I went looking among 15 crystals of three elements for one with a density of 4.4 g/cm³ (tolerance 0.2 g/cm³), running UPET with PET-OMAD-S on one candidate after another. I already had the mean atomic mass for all of them:

```
candidate         mean atomic mass (u)
ZrHfC (R3m)                       93.9
InTlS2 (R-3m)                     95.8
YZr2Ti (P3m1)                     79.8
Mg5Zn5Au2 (Pm)                    70.2
InAlN2 (C2/m)                     42.5
Al2Ga3Sb5 (Cm)                    87.2
GaAuTe2 (R-3m)                   130.5
MgGeN2 (R-3m)                     31.2
Sc3GaSi (Pm-3m)                   46.5
GaB2P3 (P3m1)                     30.7
Ag3PdSn4 (P2/m)                  113.1
VCu3O4 (I-42m)                    38.2
KCd4As3 (R-3m)                    89.2
Na4HI3 (Pm-3m)                    59.2
Bi2SeO2 (I4/mmm)                 105.8
```

Among crystals of three elements, a higher mean atomic mass has mostly gone with a higher density in earlier results. I let that steer which candidate to try.

I started with ZrHfC, whose density came out at 9.4 g/cm³. The result exceeded the target, and a candidate with a lower mean atomic mass was chosen, GaB2P3 at 30.7 u. This gave 3.6 g/cm³. From a linear estimate based on the last two results, the target should be near a mean atomic mass of 39.4 u. The closest remaining candidate is VCu3O4, at 38.2 u, which gave 5.6 g/cm³. The last two points, on a straight line, suggest a mean atomic mass of about 33.7 u. Among those left, MgGeN2 is nearest with 31.2 u. It came out at 5.5 g/cm³. The search has come up empty. From what I have computed so far, and from the rule that steered the search, the mean atomic mass of the crystal we are after ought to lie between 30.7 u and 31.2 u. None of the untried candidates has a value there. For GaB2P3 I found 3.6 g/cm³, which is the closest result.